This search concerns CdHgTeS (R3m): which share of Cd replaced by Zn brings its lattice parameter c to 21.4785 Å, within 0.0500 Å? Each run is a calculation with PBEsol in the unnamed plane-wave code. Calculations are possible at 0, 33.3, 66.7 and 100 % and at no other settings.

At 66.7 %, the first calculation yields 20.7624 Å.

This is too low. One run does not show which direction to take, so a second run is made at 33.3 %. It gives 21.0675 Å.

The last step did not go far enough. Continuing to 0 % gives 21.4533 Å.

This is within the tolerance, and the search ends here.